Goal: find the biaxial strain in the (0001) plane at which the minimum direct gap of Ga4TeSe3 (P3m1) equals 1.859 eV to within 0.010 eV. Method: PBE0@PBE calculations in GPAW. Before these calculations, the structures had been relaxed with PBE+D3(BJ), which is a different method. The available settings are -3, -2, -1 and 0 %. Values between them cannot be run.

Run 1 is at −3 % and gives 2.106 eV. The result of the first run, made at the edge of the range of settings, was above the target. This leaves settings on one side only. Of these, −1 % is run next, with the result 2.074 eV. The target is not yet reached, but the direction is correct. The next setting is 0 %, which gives 1.863 eV. No further runs are needed, because this value is within the tolerance. In total, the search took three runs.